Target: a shortest interatomic distance of 1.926 Å ± 0.001 Å for Cr3C2 (Cmcm). Parameter varied: pressure. Method: PBEsol, the unnamed code. The available settings are limited to -2, -1, 0, 0.3, 0.7, 1.5, 3, 5, 7.5 and 10 GPa, and each run uses one of these.

An initial run at 0 GPa returns 1.933 Å. The current result is too high. It is known that pressure usually brings the atoms closer together, so the search moves to 0.7 GPa, where the value is 1.931 Å. Estimate (straight line through the last two runs): about 2.45 GPa. Next run at 3 GPa, nearest available. Result: 1.926 Å. That lies within the tolerance, and no further runs are needed.